Runs with PBEsol in VASP were made to find the biaxial strain in the (001) plane at which ZrHfPb2O6 (Pmm2) had a mean nearest-neighbour distance of 2.122 Å, within 0.002 Å. The set of settings at which runs could be made was restricted to -2, -1, 0, +1 and +2 %.

The first run, at 0 %, gave 2.131 Å. The current value was too high, and stretching a crystal usually moves its atoms apart. Accordingly, -1 % was chosen as the next setting. Its run gave 2.121 Å. The result lay close enough to the target of 2.122 Å, so the search stopped here.